Which of 15 crystals that contain sulfur reaches a maximum instantaneous d-shell moment of 3.36 μB, within 0.07 μB? We compute candidates one by one using PBEsol+DMFT in w2dynamics. Before these calculations, another method, r2SCAN+rVV10, relaxes the crystal structures. DMFT describes the paramagnet at 600 K. For each candidate, the maximum lasting d-shell moment is already known from earlier calculations. The table collects these values.

```
candidate	max. lasting moment of a d shell (μB)
Ti2TeSe2S (P3m1)	0.088
TiMoTe2S2 (P-6m2)	0.214
VS2 (P6_3/mmc)	0.480
TiSnS4 (P2/m)	0.043
TiMoSe2S2 (P3m1)	0.056
VS2 (R-3m)	0.388
TiNbSe2S2 (P-3m1)	0.156
MoS2 (R3m)	0.055
NbSnSe2S2 (P-3m1)	0.213
TiMoTe2S2 (P3m1)	0.174
ZrMoTe2S2 (P-6m2)	0.086
V2TeSe2S (P3m1)	0.829
MnS2 (R-3m)	3.149
Nb2Te2SeS (P3m1)	0.304
Ga2Fe2S5 (P-3m1)	3.774
```

For crystals that contain sulfur, earlier results link a larger maximum lasting d-shell moment to a larger maximum instantaneous d-shell moment in most cases. That guides which candidate comes next. Starting candidate NbSnSe2S2. Result: 1.71 μB. We need a higher value and turn to Ga2Fe2S5, with a larger maximum lasting d-shell moment of 3.774 μB. It returns 3.81 μB. A straight line through the last two results puts the target at a maximum lasting d-shell moment of about 3.011 μB. Of the candidates left, MnS2 comes nearest (3.149 μB) and gives 3.38 μB. Target reached: MnS2 gives 3.38 μB, after three runs.